The search covers 11 crystals that contain platinum. The target is a mean nearest-neighbour distance of 2.61 Å with a tolerance of 0.01 Å, and each candidate is calculated singly with MACE-MPA-0 in MACE.

The mean atomic mass is already known for every candidate. The table below lists it.

| candidate | structure | mean atomic mass (u) |
|---|---|---|
| VNiPt | P4/mmm | 101.6 |
| Pt4Os | R-3m | 194.1 |
| NiPtGe | Amm2 | 108.8 |
| Co3Pt | Cu3Au type | 93.0 |
| MnFe2Co7Pt2 | Pmm2 | 80.8 |
| Fe3Pt | Cu3Au type | 90.7 |
| Hf2CoPt3Si4 | P-4m2 | 111.3 |
| CuPt | WC type | 129.3 |
| CoPd6PtSi8 | Pm | 69.8 |
| Fe2PtPb | F-43m | 128.5 |
| NiPdPt | P3m1 | 120.1 |

Earlier work on crystals that contain platinum links the mean atomic mass to the mean nearest-neighbour distance. Where the mean atomic mass is higher, the mean nearest-neighbour distance is mostly larger as well. This guides the selection. The calculation begins with CuPt and yields 2.68 Å. The target lies below this value. The next crystal should have a lower mean atomic mass, and Hf2CoPt3Si4, at 111.3 u, is chosen. Its result is 2.44 Å. A straight line through the last two results puts the target at a mean atomic mass of about 124.0 u. Of the remaining candidates, NiPdPt comes nearest, with 120.1 u. It gives 2.62 Å. This is the crystal that was looked for. No further candidate needs to be examined.